We need the biaxial strain in the (001) plane that brings the volume per atom of Fe (I4/mmm) to 11.30 Å³, within 0.02 Å³. Runs are made with r2SCAN in VASP. The calculations cover -1.5, -1, -0.5 and 0 %. No other settings are available.

At -0.5 %, the first calculation gives 11.34 Å³. The last result was too high. The next step follows because stretching a crystal usually gives it more volume. It is -1.5 %, which gives 11.13 Å³. The results at -1.5 % and -0.5 % bracket the target. We run at -1 %. Result: 11.23 Å³. No setting meets the tolerance. The target 11.30 Å³ lies between the results for -1 % and -0.5 %, two neighbouring settings. Neither is close enough. The nearest is -0.5 %, with 11.34 Å³. A straight line between the two results reaches the target at about -0.68 %.

Table of all runs, in the order performed:

\begin{tabular}{lr}
\hline
strain (\%) & volume per atom (Å³) \\
\hline
-0.5 & 11.34 \\
-1.5 & 11.13 \\
-1 & 11.23 \\
\hline
\end{tabular}